Calculations with PBEsol in ABINIT 10.8.3 were used to determine the strain along [0001] under uniaxial stress at which the volume per atom of MgZnSe2 (R-3m) reaches 19.20 Å³, within 0.02 Å³. No settings other than -3.6, -2.4, -1.2 and 0 % were considered in the calculations.

The search is started at −2.4 %, where 19.08 Å³ is obtained.

The next run used 0 %, which gave 19.32 Å³. This setting was chosen on the side indicated by physics, since stretching a crystal usually gives it more volume and the preceding value was too low.

The last two runs, joined by a straight line, place the target at about −1.2 %. At −1.2 %, the nearest setting available, 19.20 Å³ is obtained.

The deviation from the target is within the tolerance. The search was therefore closed.